Screening crystals of three elements for a chosen density

Our task is to find, among 10 crystals of three elements, a crystal whose density equals 4.235 g/cm³ within 0.100 g/cm³. Calculations with rev-vdW-DF2 in VASP are carried out for one candidate at a time. The table below gives the mean atomic mass of every candidate, which is known beforehand.

| candidate | structure | mean atomic mass (u) |
|---|---|---|
| Al3B5P8 | Pmm2 | 23.92 |
| ZrHf2S6 | P-3m1 | 71.17 |
| Mo2Te3S | Cm | 101.13 |
| Ge2TeSe | Pmn2_1 | 87.96 |
| MgSn3O4 | R3m | 55.55 |
| InBi3S6 | R-3m | 93.41 |
| HfSeS | Cm | 96.51 |
| GaInSe2 | I4/mcm | 85.62 |
| Sc3AlN4 | Pmmm | 27.23 |
| SnPbBr4 | C2/m | 107.59 |

Since earlier results for crystals of three elements show that a higher mean atomic mass mostly accompanies a higher density, we let the mean atomic mass guide the choice.

We begin with Al3B5P8, for which the calculation gives 2.166 g/cm³. Too low a value calls for a higher mean atomic mass. The next candidate is MgSn3O4, at 55.55 u, and it yields 5.287 g/cm³. This is too high, so a crystal with a lower mean atomic mass is taken next: Sc3AlN4, with a mean atomic mass of 27.23 u. It gives 4.230 g/cm³. The target is met by Sc3AlN4, at 4.230 g/cm³. In all, three runs were needed.